The question is at which biaxial strain in the (010) plane the density of Si3Sn3N8 (Pm) reaches 4.94 g/cm³, within 0.01 g/cm³. Calculations with r2SCAN in VASP 6.6.1 answer it. Calculations can be performed at -1.2, 0, +1.2 and +2.4 % and at no other setting.

At +1.2 %, the first run gives 4.85 g/cm³.

Status: the value is too low. Known relation: stretching a crystal usually lowers its density. Next setting: 0 %. Result: 4.94 g/cm³.

The condition is fulfilled. No further runs are needed.